There are 12 candidates, all crystals of space group R-3m. The goal is a bulk modulus of 62.3 GPa, with a tolerance of 7.0 GPa. Calculations use LDA in the unnamed plane-wave code, one crystal at a time.

Known values of the mean nearest-neighbour distance, from earlier calculations, are as follows:

```
candidate  mean nearest-neighbour distance (Å)
MgCl2                                   2.4683
Ag2BrCl                                 2.7151
Na2BrCl                                 2.7893
Y2ScGaN4                                2.2561
AuPt                                    2.7877
Ge2SeS3                                 2.4220
LaCo2Ge                                 2.4469
Y2ScInN4                                2.3179
Zr5Si2C3                                2.3788
Cu2BrCl                                 2.5068
Sc3In2N5                                2.2326
Y2ScAlN4                                2.2381
```

Among crystals of space group R-3m, a larger mean nearest-neighbour distance mostly goes with a lower bulk modulus. Earlier results show this. The choice of candidate follows it. Y2ScInN4 is calculated first. It gives 193.6 GPa. The value lies above the target. A candidate with a larger mean nearest-neighbour distance is needed. Ag2BrCl, at 2.7151 Å, gives 66.0 GPa. The result matches 62.3 GPa. This crystal is the answer.